Selecting among crystals that contain niobium by density of states near the Fermi level

Which of 14 crystals that contain niobium has a density of states near the Fermi level of 1.60 states/eV per atom, within 0.04 states/eV per atom? To answer this, the density of states near the Fermi level is calculated for one candidate at a time with PBEsol in VASP.

Earlier calculations provide the volume per atom of every candidate, as listed in the following table.

```
candidate,volume per atom (Å³)
NbWSi3C5 (P3m1),11.5
TaNbCN (Pm),11.0
ZrNb3 (Cmmm),18.5
ZrTi2NbN4 (P2/m),10.2
NbAg2OsO6 (R-3),11.6
Nb2Ag (Fmmm),17.0
Ta2Nb (P-3m1),17.6
HfTi2Nb2N5 (R-3m),10.2
NbW3Si4 (Pmm2),15.0
Nb3Ge (Pm-3n),16.6
Nb2Ru (I4/mmm),16.1
NbPd3 (I4/mmm),14.9
NbVN2 (Pmm2),9.5
NbW2 (Fmmm),16.2
```

Earlier results for crystals that contain niobium show that those with a larger volume per atom mostly have a higher density of states near the Fermi level. This trend, which holds for crystals that contain niobium, guides the choice of candidates.

1. The first calculation, for ZrTi2NbN4, yields 0.41 states/eV per atom.
2. The result is below the target, which points to a crystal with a larger volume per atom. ZrNb3, whose volume per atom is 18.5 Å³, gives 1.59 states/eV per atom.

This crystal matches the target within the tolerance and is the one sought.